The question: which of 9 crystals of space group P3m1 that contain sulfur has a band gap of 0.40 eV, within 0.07 eV? The band gap is calculated with WC in SIESTA, for one candidate at a time. The table below gives the known mean atomic mass of each candidate.

\begin{tabular}{lr}
\hline
candidate & mean atomic mass (u) \\
\hline
ZnHgSeS & 94 \\
Mg2SeS & 40 \\
MgCdS2 & 50 \\
LuCuS2 & 76 \\
MgZnSeS & 50 \\
Be3HgSeS3 & 50 \\
Zn3HgTe2S2 & 90 \\
CdZnS2 & 60 \\
MgCd2Se2S & 73 \\
\hline
\end{tabular}

For crystals of space group P3m1 that contain sulfur, earlier results link mean atomic mass and band gap. Where the mean atomic mass is higher, the band gap is mostly smaller. That steers the search.

LuCuS2 comes first. Its band gap is 1.25 eV.

That is too high. So we pick a crystal with a higher mean atomic mass: ZnHgSeS, whose mean atomic mass is 94 u. It gives 0.36 eV.

The search ends with ZnHgSeS, at 0.36 eV, after two runs.